## Finding a crystal with a chosen surface energy among films that contain tin

The question is which of 16 films that contain tin has a surface energy of 0.49 J/m², to within 0.03 J/m². To answer it, we calculate the surface energy candidate by candidate, using MACE-MPA-0 in MACE.

From earlier calculations we already know the mean nearest-neighbour distance of each candidate. Here they are:

\begin{tabular}{lrrr}
\hline
candidate & crystal structure & film & mean nearest-neighbour distance (Å) \\
\hline
Ni3Sn4(110) & C2/m & 7.6 Å & 2.5751 \\
Sn4As3(10-11) & R-3m & 10.6 Å & 2.7542 \\
InPdSn(11-20) & P3m1 & 6.8 Å & 2.6848 \\
MoSn2(0001) & P6\_222 & 4.9 Å & 2.8261 \\
CuSn(11-20) & NiAs type & 4.1 Å & 2.6083 \\
CuAu5Sn6(100) & C2/m & 19.8 Å & 2.7861 \\
MgSnO2(010) & P2\_1/m & 5.3 Å & 2.0235 \\
MoSiSn(0001) & P3\_212 & 11.7 Å & 2.6222 \\
Mg3Sn(0001) & P6\_3/mmc & 5.2 Å & 3.1517 \\
SnO2(100) & I4/m & 10.7 Å & 2.0659 \\
AuSnAs(100) & C2 & 6.7 Å & 2.5894 \\
IrSn2(111) & fluorite & 7.3 Å & 2.7467 \\
Sn3Te2Se(11-20) & P-3m1 & 8.7 Å & 2.8986 \\
HfNiSn(110) & half-Heusler & 4.3 Å & 2.5389 \\
Si3GeSn2C4(11-20) & R3m & 6.8 Å & 1.9928 \\
SnAs(110) & rock salt & 8.1 Å & 2.7553 \\
\hline
\end{tabular}

To choose well, we use what earlier results show for films that contain tin, namely that a larger mean nearest-neighbour distance mostly comes with a lower surface energy.

1. First we calculate HfNiSn(110) and get a surface energy of 1.58 J/m².
2. Too high. So we look for a larger mean nearest-neighbour distance and choose Mg3Sn(0001), at 3.1517 Å. Its result is 0.49 J/m².

This is the one we were after, with the target of 0.49 J/m² met, and the search ends after two runs.